Which biaxial strain in the (001) plane gives ZrCuSiAs (P4/nmm) the wanted mean nearest-neighbour distance

The question is at which biaxial strain in the (001) plane the mean nearest-neighbour distance of ZrCuSiAs (P4/nmm) reaches 2.559 Å, within 0.003 Å. I answered it with PET-OMAD-S calculations in UPET 0.3.1. Settings other than -2, -1, 0, +1 and +2 % cannot be run.

Starting at -2 % gives 2.546 Å. The value so far is too low. Since stretching a crystal usually moves its atoms apart, the next run was -1 %, which gave 2.558 Å. This meets the target of 2.559 Å within the tolerance, and the search stops after two runs.